The question was which of 10 crystals that contain titanium would reach a volume per atom of 15.622 Å³, to within 0.200 Å³. To answer it, the volume per atom was calculated for one candidate after another with r2SCAN, using VASP 6.6.1. The known mean atomic mass of the candidates is listed in the next table.

| candidate | structure | mean atomic mass (u) |
|---|---|---|
| Sr3Hf2TiO9 | P4/mmm | 54.11 |
| Hf2TiIrSi4 | Pm | 88.68 |
| SrTi2SnO6 | Fm-3m | 39.81 |
| Ti3VWC5 | R3m | 43.84 |
| Ti3InN4 | Pm-3m | 39.31 |
| TiVO4 | P2_1/c | 27.13 |
| TiAlNi4 | F-43m | 51.60 |
| HfTiW2Si4 | Pmm2 | 88.30 |
| TiTaAl2 | I4/mmm | 70.70 |
| TiNb5N6 | R32 | 49.70 |

For crystals that contain titanium, earlier results had shown that a higher mean atomic mass mostly went with a larger volume per atom. The next candidate was chosen with this in mind. First, TiAlNi4 was calculated, giving a volume per atom of 11.943 Å³. The value was too low. The next candidate therefore had a higher mean atomic mass: HfTiW2Si4, with 88.30 u, which gave 15.530 Å³. Since this was close enough to 15.622 Å³, this crystal was the one looked for and the search ended after two runs.